# Going through crystals that contain aluminium to match an elastic constant C11

Here we have 12 crystals that contain aluminium, and we want the one whose elastic constant C11 is 297.6 GPa, give or take 10.0 GPa. The elastic constant C11 of each candidate gets calculated with PET-OMat-S in UPET, one after the other. From earlier calculations we already know the formation energy of each candidate:

```
candidate	structure	formation energy (eV/atom)
LaZn2AlAs	P4/nmm	-0.47
Al3CoAgPt	P4mm	-0.53
AlCuRh	P3m1	-0.29
TiAl2Cu	R3m	-0.09
AlCuSiSe4	I-4	-0.53
ScAl3Ga2N6	P3m1	-1.14
Al3NiRhRu	P4mm	-0.82
AlAgTe2	I-42d	-0.37
AlN	wurtzite	-1.47
Li2TiAl	Heusler	0.07
AlGaBAs3	P3m1	-0.08
Nb6AlPt	P-4m2	-0.31
```

Earlier results for crystals that contain aluminium show that those with a higher formation energy mostly have a lower elastic constant C11, so we use that to choose.

We start with AlCuSiSe4, whose elastic constant C11 comes out as 63.4 GPa. The result lies below the target. The next candidate therefore has a lower formation energy, namely AlN at -1.47 eV/atom, and gives 375.5 GPa. If the change between the last two results were linear, the target would sit at a formation energy of about -1.24 eV/atom. Among those left, ScAl3Ga2N6 is closest at -1.14 eV/atom. It gives 314.7 GPa. The result exceeds the target, and the search turns to a higher formation energy. The choice is Al3NiRhRu, at -0.82 eV/atom, which yields 292.0 GPa. So the search is over, since this crystal is the one being looked for.